**The biaxial strain in its plane required for a chosen mean nearest-neighbour distance in ZrSe3 (single layer)**

Target: a mean nearest-neighbour distance of 2.552 Å for ZrSe3 (single layer), give or take 0.001 Å. The setting to find is the biaxial strain in its plane. Calculations are done with r2SCAN in VASP. The available settings are 0, +1.2, +2.4 and +4.8 %. There are no runs at any other setting.

Starting point: 0 %, which gives 2.542 Å. Current value: too low. The physics says that stretching a crystal usually moves its atoms apart, so the next setting is +2.4 %, and it yields 2.546 Å. On a straight line through the last two results, the target sits at about +6.0 %. At +4.8 %, the nearest setting, we get 2.552 Å. Inside the tolerance. The search finishes after three runs.